**Pressure and the lattice parameter a of Na3InSe2 (Pmmm)**

At which pressure does the lattice parameter a of Na3InSe2 (Pmmm) reach 4.0097 Å, within 0.0100 Å? Calculations with r2SCAN in the unnamed plane-wave code answer this. The calculations can be done at 0, 0.5, 1 and 2 GPa only.

We start at 0 GPa. The result is 4.1303 Å. The current result is too high. Because pressure usually shortens the lattice parameters, the search turned to 0.5 GPa, which gave 4.0818 Å.

The last two runs define a straight line. It meets the target near 1.24 GPa. The nearest setting we can use is 1 GPa, which gives 4.0453 Å. The value moved the right way but has not reached the target. We continue to 2 GPa. It yields 3.9875 Å. Two neighbouring settings, 1 GPa and 2 GPa, bracket the target of 4.0097 Å. Their results both fall outside the tolerance. No other settings lie between them. The best is 2 GPa, with 3.9875 Å. Interpolating in a straight line gives about 1.62 GPa.